Finding a target minimum direct gap among sheets that contain tin

Goal: which of 15 sheets that contain tin has a minimum direct gap of 1.64 eV, within 0.10 eV? Minimum direct gap calculated one candidate at a time, with PBE+D3(BJ) in VASP 6.6.1. Below is the mean nearest-neighbour distance for every candidate, taken from earlier calculations.

| candidate | form | mean nearest-neighbour distance (Å) |
|---|---|---|
| ZrPtSn2Se8 | single layer | 2.6097 |
| SnPbO2 | 5 layers | 2.2786 |
| Zr2PtSnS8 | single layer | 2.4721 |
| ZnSnO2 | single layer | 2.0741 |
| CdSnS2 | single layer | 2.5513 |
| TiSnF8 | 2 layers | 1.8898 |
| SnSe2 | single layer | 2.7281 |
| ZnSnTe2 | single layer | 2.7149 |
| GeSnSe4 | 3 layers | 2.6117 |
| ZnSn2O3 | single layer | 2.1065 |
| SnS | single layer | 2.7235 |
| HfSn2Se6 | single layer | 2.7016 |
| Pt3SnS8 | single layer | 2.4098 |
| TiSn4S10 | 2 layers | 2.5277 |
| ZnSn7O8 | 2 layers | 2.1654 |

We pick using a trend seen before in sheets that contain tin. Those with a larger mean nearest-neighbour distance mostly have a smaller minimum direct gap. The trend is not assumed beyond sheets that contain tin.

Run 1 is Zr2PtSnS8. Its minimum direct gap comes out at 1.03 eV.

Under target, so smaller mean nearest-neighbour distance next. Candidate SnPbO2, mean nearest-neighbour distance 2.2786 Å. Result: 1.60 eV.

This is the one. We stop here.